## Tuning the density of CaHfN2 (R-3m) by share of Hf replaced by Zr

The aim was to find the share of Hf replaced by Zr at which the density of CaHfN2 (R-3m) came to 6.042 g/cm³, within 0.100 g/cm³. The runs used SOGGA in VASP 6.6.1. Only a fixed set of settings was available for the simulations: 0, 33.3, 66.7 and 100 %.

Starting at 0 %, the calculation returned 8.086 g/cm³. The first run had used the setting at one end of the range, and its value came out too high. That left only settings on one side, so the next run used 66.7 %, which gave 6.085 g/cm³. With that, the target of 6.042 g/cm³ was met, and the search stopped.